For Ge2SnN4 (Pm), the share of Ge replaced by Si is sought that gives a density of 5.473 g/cm³, with a tolerance of 0.040 g/cm³. All runs use PET-MAD-S 1.6 in UPET. Calculations can be carried out at the following settings only: 0, 25, 50, 75 and 100 %.

The first run is made at 50 % and gives 5.058 g/cm³. This is too low. As the direction is not yet known, a second run is made at 75 %, giving 4.814 g/cm³. The last two runs, joined by a straight line, place the target at about 7 %. At 0 %, the nearest setting available, the result is 5.555 g/cm³. The target is bracketed by the runs at 0 % and 50 %. A run at 25 %, inside that range, gives 5.361 g/cm³. The search ends without a match. Settings 0 % and 25 % are adjacent, and their results bracket the target of 5.473 g/cm³, yet both fall outside the tolerance. The closest is 0 %, giving 5.555 g/cm³. Linear interpolation between them places the target at about 11 %.